The aim is to find the biaxial strain in the (0001) plane at which Ni2CuSn (R3m) reaches an in-plane stress of -3.083 GPa, to within 0.600 GPa. We use PBEsol calculations, run in VASP. The workflow supports runs at -2, -1, +1 and +2 % and at no other settings.

Our first run is at +1 % and gives 3.047 GPa. With the value too high at this point, the physics helps: more stretching needs more tensile stress. Following that, the next setting is -1 %, which gave -3.251 GPa. With that, the result is within the tolerance and the search is done. An interpolation between the runs suggests that exactly -3.083 GPa corresponds to about -0.95 %.